# Finding a crystal with a chosen shear modulus among crystals that contain carbon

This search looks among 12 crystals that contain carbon for one whose shear modulus is 79 GPa within 7 GPa, calculating candidates one by one with MACE-MPA-0 in MACE.

The formation energy of each candidate is known from earlier calculations and is listed in the following table.

\begin{tabular}{lrr}
\hline
candidate & structure & formation energy (eV/atom) \\
\hline
Pd5PtC2 & C2 & 0.250 \\
HfNb3C4 & Pmmn & -0.590 \\
InBiC3N6 & R3c & 0.032 \\
NbCrSiC & P4/mmm & 0.148 \\
Hf2WC3 & I4/mmm & -0.635 \\
ZrNbC2 & P-3m1 & -0.257 \\
GeSiC2 & P4/mmm & 0.898 \\
ZrTa3C4 & P2\_1/m & -0.737 \\
HfTiCN & P-6m2 & -1.238 \\
ZrHfCN & P2\_1/m & -1.429 \\
Lu2CoIrC2 & Pmmm & -0.481 \\
Mn6InAuC2 & P4/mmm & -0.054 \\
\hline
\end{tabular}

The choice of candidates was guided by earlier results for crystals that contain carbon, in which a higher formation energy mostly came with a lower shear modulus.

We begin with ZrNbC2, which gives 101 GPa. This is too high, so a crystal with a higher formation energy comes next: Mn6InAuC2, whose formation energy is -0.054 eV/atom. It gives 78 GPa. This crystal therefore meets the target of 79 GPa, which completes the search after two runs.